To find the strain along [100] under uniaxial stress at which the minimum optical phonon frequency of BaPbO3 (Imma) is 68.49 cm⁻¹, within 1.00 cm⁻¹, I ran a series of calculations with PBEsol in VASP 6.6.1. The settings open to us are -0.5, 0, +0.5 and +1 %, and no other values can be run.

My starting point was +0.5 %, and the result there was 54.78 cm⁻¹. This was below the target, but with only one run I could not tell which direction to take, so I tried 0 % next and got 61.67 cm⁻¹. The last two runs, joined by a straight line, point to about −0.49 %. I ran the nearest setting available, −0.5 %, which came out at 67.98 cm⁻¹. Since this lies within the tolerance, the search was complete after three runs.